At which pressure does the maximum atomic spin moment of ThFe2 (cubic Laves) reach 1.80 μB, to within 0.02 μB? We answer this with LDA (VWN) calculations in FLEUR. We took the structures as relaxed with r2SCAN and did not relax them again. Keep in mind that runs can be done only at 0, 3, 6, 9 and 12 GPa.

Our first run is at 0 GPa. It yields 1.83 μB. An extreme setting was used first, and the result was too high. The remaining candidates all lie on one side of it. Next is 3 GPa, with a result of 1.75 μB. Between 0 GPa and 3 GPa the result crosses the target of 1.80 μB, yet neither setting is close enough. The best we can offer is 0 GPa, which gives 1.83 μB. Interpolating linearly between the two gives an estimate of about 1.1 GPa.